## Finding a crystal with a target volume per atom among crystals of space group R-3m

Among 10 crystals of space group R-3m, we look for a volume per atom of 15.10 Å³, within 0.30 Å³, by computing one candidate at a time with LAK in VASP.

All candidates come with a known mean atomic mass, given in the following table.

```
candidate   mean atomic mass (u)
ZrTi4N5                    35.27
LiInSe2                    69.93
Mo2N                       68.64
Ni3Cu3Sn2                  75.52
AlNi                       42.84
PtIr                      193.65
HfTi6C7                    39.27
Sc2Hf2InN5                 63.17
LiInS2                     46.47
LiInO2                     38.44
```

Among crystals of space group R-3m, earlier results indicate that the mean atomic mass and the volume per atom mostly rise together, with a higher mean atomic mass pointing to a larger volume per atom. This guides the search.

ZrTi4N5 comes first, with a calculated volume per atom of 10.30 Å³.

To bring the value up, we move to Ni3Cu3Sn2, which has a higher mean atomic mass (75.52 u). Its result is 13.93 Å³.

The value falls short of the target. We therefore choose PtIr, whose mean atomic mass is higher at 193.65 u, and obtain 15.28 Å³.

The value matches the target of 15.10 Å³ within the tolerance, so this crystal ends the search after three runs.